To identify the biaxial strain in the (0001) plane giving a density of 2.146 g/cm³ (tolerance 0.006 g/cm³) for BN (P-6m2), we performed GFN1-xTB calculations in tblite at several settings. Runs are available at -1, 0, +1 and +2 % and at no other settings.

The first run, at 0 %, gives 2.225 g/cm³. Because stretching a crystal usually lowers its density, a result that is too high points towards +1 %. The calculation at that setting gives 2.187 g/cm³. From the last two runs, a linear estimate puts the target at approximately +2.1 %. At +2 %, the closest available setting, the value is 2.150 g/cm³. This lies within the tolerance, and the search ends here.